Calculations with PBEsol in VASP are used to determine the biaxial strain in the (0001) plane at which the mean nearest-neighbour distance of CdPb3Se3S (R3m) equals 2.9121 Å, within 0.0020 Å. Runs can be performed at -2, -1, 0, +1 and +2 %, and at no other setting.

A first calculation at 0 % gives 2.9305 Å.

It is known that stretching a crystal usually moves its atoms apart. As the value was too high, the search moved to −1 %, and the result was 2.9215 Å.

A linear estimate based on the last two runs points to about −2.0 %, and the nearest available setting, −2 %, yields 2.9127 Å.

This lies within the tolerance of the target value, and the search ends here.